## Search over share of Al replaced by Si for a target density in AlRu (CsCl type)

Calculations with PET-OMAD-S in UPET were used to determine at which share of Al replaced by Si the density of AlRu (CsCl type) comes to 8.34 g/cm³, within 0.03 g/cm³. Runs are available at 0, 33.3, 66.7 and 100 % and at no other settings, which means the setting in question can only be one of these.

The first run, at 0 %, gives 8.08 g/cm³. With the first run placed at an extreme setting and its result too low, the remaining choices all lay on one side of it. The search therefore continued with 33.3 %, and the result there was 8.36 g/cm³. This lies within the tolerance, so the search ends here after two runs. Interpolated between the runs, the setting for exactly 8.34 g/cm³ comes to about 30.9 %.